The question here is which of 12 crystals of space group Pm-3m has a transverse speed of sound of 2.880 km/s to within 0.100 km/s. We calculate the transverse speed of sound candidate by candidate with r2SCAN, using VASP. The table below gives the mean atomic mass of each candidate, which is known beforehand.

| candidate | mean atomic mass (u) |
|---|---|
| SnPb3Te4 | 156 |
| Sc3InC | 52 |
| KB6 | 15 |
| NiIr3Si8 | 72 |
| Pb4TeS3 | 132 |
| Y3AlP4 | 52 |
| Zr3TaC4 | 63 |
| Ti3AlC | 37 |
| Ca3MgSe4 | 58 |
| Pt4Se3S | 131 |
| Y3TlP4 | 74 |
| CaSn3Se4 | 89 |

Earlier work on crystals of space group Pm-3m shows that their mean atomic mass and transverse speed of sound mostly move in opposite directions: a higher mean atomic mass tends to mean a lower transverse speed of sound. This informs our choice. The search starts with Ca3MgSe4, which gives 3.117 km/s. Being above the target, this calls for a candidate with a higher mean atomic mass. Zr3TaC4, at 63 u, gives 4.800 km/s. Zr3TaC4 does not follow the rule of thumb: its result lies further from the target, so the mean atomic mass is not the whole story. The search continues. Being above the target, this calls for a candidate with a higher mean atomic mass. Pt4Se3S, at 131 u, gives 1.775 km/s. Being below the target, this calls for a candidate with a lower mean atomic mass. CaSn3Se4, at 89 u, gives 2.352 km/s. The result falls short of the target, which points to a lower mean atomic mass. We therefore take Y3TlP4 (74 u) and obtain 2.916 km/s. The result falls within the tolerance, so this is the crystal the search was after.